Search over biaxial strain in the (110) plane for a chosen strain normal to the plane of CoNi2Si6 (I4/mmm)

For CoNi2Si6 (I4/mmm), the biaxial strain in the (110) plane that gives a strain normal to the plane of 0.598 %, within 0.100 %, is sought with PBE calculations in the unnamed plane-wave code. Runs can be made at -1, -0.5, +0.5 and +1 % and at no other settings.

At +0.5 %, the result is -0.559 %. Because a crystal that is stretched in a plane usually gets thinner across it, a value that is too low points to -1 %. That setting gives 1.129 %. A straight line through the last two runs reaches the target at about -0.53 %. The nearest available setting, -0.5 %, gives 0.561 %. The result lies within tolerance, and the search is complete after three runs.